The goal was to identify which of 10 crystals of space group P3m1 has a band gap of 1.15 eV to within 0.07 eV. For this purpose, the band gap was calculated with WC in PySCF 2.15.1, one candidate after another. The crystal structures used in these calculations had been relaxed beforehand with PBEsol.

For all candidates, the mean atomic mass is available in advance and is summarized below.

| candidate | mean atomic mass (u) |
|---|---|
| GaInN2 | 53 |
| Al3Sb2As | 67 |
| Sn3TeSeS | 99 |
| AlInB2N4 | 27 |
| GaAlN2 | 31 |
| Hf2Si3C5 | 50 |
| AlGaBi2 | 129 |
| Zn2CdTe3 | 104 |
| SiC | 20 |
| SnPbSeS | 109 |

Earlier results for crystals of space group P3m1 link a higher mean atomic mass to a smaller band gap in most cases, and this tendency served as a guide in choosing among them.

We began with Zn2CdTe3, for which the calculation yields 0.84 eV. As the value lies below the target, the search continued with Sn3TeSeS, which has a lower mean atomic mass of 99 u and gives 0.00 eV. Unexpectedly in light of the rule of thumb, Sn3TeSeS brings the value further from the target, implying that more than the mean atomic mass is involved. We then continued the search. As the value lies below the target, the search continued with Hf2Si3C5, which has a lower mean atomic mass of 50 u and gives 1.18 eV. Its value matches the target of 1.15 eV within the tolerance, so this is the crystal that was sought.